The task is to determine the biaxial strain in the (0001) plane at which the strain normal to the plane of AlInAs2 (R3m) reaches 1.03 %, within 0.10 %. This is addressed by calculations with PBE in VASP. Only the following settings can be evaluated: -2.4, -1.2, +1.2 and +2.4 %.

The starting point is +1.2 %. The result there is −0.61 %. With the result too low, the next setting is chosen on the side indicated by physics: a crystal that is stretched in a plane usually gets thinner across it. The run at −2.4 % returns 1.30 %. With the target enclosed by the values at −2.4 % and +1.2 %, the search continues at −1.2 %, which yields 0.64 %. The neighbouring settings −2.4 % and −1.2 % give results on either side of 1.03 %, and both miss the tolerance. The best available setting is therefore −2.4 %, with 1.30 %. On a straight line between the two results, the target corresponds to about −1.9 %.